Search for a target formation energy among crystals of space group Pm

The formation energy of 13 crystals of space group Pm is calculated one candidate at a time, with PBEsol in VASP, until one comes within 0.07 eV/atom of −1.24 eV/atom.

The candidates and their volumes per atom, taken from earlier calculations, are as follows.

| candidate | volume per atom (Å³) |
|---|---|
| TiCo2IrSi4 | 12.32 |
| Na6Mn2AsPC2O14 | 12.23 |
| La2In2N3F3 | 15.90 |
| BaTi2PbO6 | 12.58 |
| Bi3As5Te6 | 28.29 |
| NiPdIr2Si3Ge | 14.06 |
| TiSi5N8 | 11.00 |
| Cd2Ag4GeSnS8 | 23.00 |
| ZrTi2CoSi4 | 14.87 |
| Si7Ge8Sn | 22.04 |
| AlGaIn4N6 | 13.94 |
| GePb6C | 27.58 |
| CdPbTeSO6 | 15.04 |

The choice was guided by a trend found in earlier results for crystals of space group Pm: where the volume per atom is larger, the formation energy is mostly higher as well.

For the first candidate, TiCo2IrSi4, the formation energy comes out as −0.51 eV/atom. The result lies above the target, so TiSi5N8, whose volume per atom is smaller at 11.00 Å³, is calculated next. It yields −1.24 eV/atom. Its value lies within the tolerance, and it is thus the crystal sought.